### Finding the biaxial strain in the (0001) plane that gives Al2SbAs (R3m) the wanted minimum direct gap

The task here is to find the biaxial strain in the (0001) plane at which Al2SbAs (R3m) has a minimum direct gap of 0.442 eV, allowing 0.007 eV either way. The calculations use PBE+D3 in CP2K 2026.2. The settings at which I am able to carry out runs are -1.6, -0.8, 0, +0.8 and +1.6 %.

I begin at 0 %, which gives 0.426 eV.
The value so far is too low, but I do not yet know which way to go. A second run at +1.6 % gives 0.347 eV.
The direction was wrong. On the other side, at −0.8 %, the value is 0.462 eV.
The search ends without a match. −0.8 % and 0 % are neighbouring settings whose results bracket 0.442 eV, yet both miss the tolerance. I report 0 % as the closest, at 0.426 eV, and a linear interpolation puts the target near −0.36 %.

The following table gives all of these runs in the order in which I made them.

| strain (%) | minimum direct gap (eV) |
|---|---|
| 0 | 0.426 |
| 1.6 | 0.347 |
| −0.8 | 0.462 |